This search asks at which biaxial strain in its plane the film height of Hf4Te4SeS3 (single layer) reaches 3.40 Å, within 0.01 Å. PBEsol calculations in GPAW 26.7.0 answer it. Runs exist only at the following settings: -2, -1, 0, +1 and +2 %.

The search begins at -2 %, which gives 3.48 Å. A value that is too high at the outermost setting leaves only one direction open. The search therefore tries 0 % next and obtains 3.40 Å. The result is close enough to the target, and no further run is needed.